### The effective hole mass of crystals that contain silicon: locating a target value

Among 15 crystals that contain silicon, one is to be found whose effective hole mass equals 0.68 mₑ within a tolerance of 0.09 mₑ. The candidates are calculated one after another, with r2SCAN in VASP 6.6.1. All structures used here had been relaxed beforehand, with PBEsol. The table below lists the band gap of the candidates, taken from earlier calculations.

| candidate | structure | band gap (eV) |
|---|---|---|
| Sc2GaInSi4O14 | C2 | 4.56 |
| SiSn3O8 | C2/m | 2.05 |
| Si5PbC6 | P3m1 | 0.51 |
| ZrHfSi2Se8 | I-4m2 | 1.07 |
| Si20Ge2SnPb | P1 | 0.34 |
| SnSiO4 | Pmn2_1 | 2.73 |
| ZrSiSn2O8 | Cmm2 | 2.67 |
| SiGeSn2O8 | Cmmm | 2.16 |
| Si3SnO8 | P3m1 | 3.81 |
| Si4Ge5Sn | I-4m2 | 0.42 |
| SiGe2SnO8 | P2/m | 2.47 |
| Si9GePb2C12 | P3m1 | 2.13 |
| Li4Ti2SiGeO10 | P-4m2 | 4.01 |
| ZrHfSi2O8 | I-4 | 4.92 |
| Zr2TiSiO8 | Cmm2 | 2.60 |

The selection is guided by earlier results for crystals that contain silicon, in which a larger band gap mostly accompanies a larger effective hole mass.

A first calculation is made for Zr2TiSiO8, giving 2.33 mₑ.

As the result is too high, Si20Ge2SnPb is taken next, its band gap of 0.34 eV being smaller. The calculation gives 0.20 mₑ.

Drawing a straight line through the two most recent results places the target near a band gap of 0.85 eV. The candidate closest to this is ZrHfSi2Se8 (1.07 eV), which yields 0.87 mₑ.

From a linear estimate based on the last two results, the target should be met at a band gap near 0.86 eV. The closest candidate left is Si5PbC6, with 0.51 eV, for which 0.62 mₑ is obtained.

The search is concluded here, as this crystal gives the required value.